We look for a crystal among 11 crystals that contain silicon with a minimum direct gap of 6.498 eV. A result within 0.200 eV counts. Each candidate is calculated on its own with HSE06@PBE in GPAW. The relaxation of the structures was done beforehand, with r2SCAN. For each candidate, the mean atomic mass is known in advance. The values are listed here.

```
candidate             mean atomic mass (u)
SiSn2PbO8 (P2)                          50
ZrSi2GeO8 (I-42m)                       29
ZrSi2Ge4SnO16 (Cm)                      34
KAlSiO4 (P6_3)                          23
SiO2 (Cc)                               20
Ca2Si (antifluorite)                    36
Hf2SiSnO8 (Imm2)                        53
SnSiO4 (Pmma)                           35
MgSiAs2 (I-42d)                         51
Si5Ge7P16 (P1)                          41
Si7SnC8 (P3m1)                          26
```

Earlier results for crystals that contain silicon show a trend. Those with a higher mean atomic mass mostly have a smaller minimum direct gap. I used this to choose the next candidate.

The first candidate is ZrSi2GeO8. Its minimum direct gap comes out as 5.583 eV. That value is too low. We move to a lower mean atomic mass and take KAlSiO4, whose mean atomic mass is 23 u. The result is 6.451 eV. This result is within the tolerance, so the search is over. This is the crystal we wanted.